**Volume per atom of ZrTiO4 (P2_12_12) as a function of biaxial strain in the (010) plane**

Calculations with PBE in VASP were used to determine the biaxial strain in the (010) plane at which the volume per atom of ZrTiO4 (P2_12_12) reaches 11.47 Å³, within 0.01 Å³. No settings other than -1.5, -1, -0.5 and 0 % were considered in the calculations.

The search is started at -0.5 %, where 11.56 Å³ is obtained.
The next run used -1 %, which gave 11.50 Å³. This setting was chosen on the side indicated by physics, since stretching a crystal usually gives it more volume and the preceding value was too high.
The last step did not go far enough, although in the right direction. The next run is made at -1.5 %, yielding 11.43 Å³.
Although 11.47 Å³ is bracketed by the results for -1.5 % and -1 %, which are neighbouring settings, neither result is close enough to it. No finer setting is available. The best result is 11.50 Å³, for -1 %, and linear interpolation puts the target at about -1.21 %.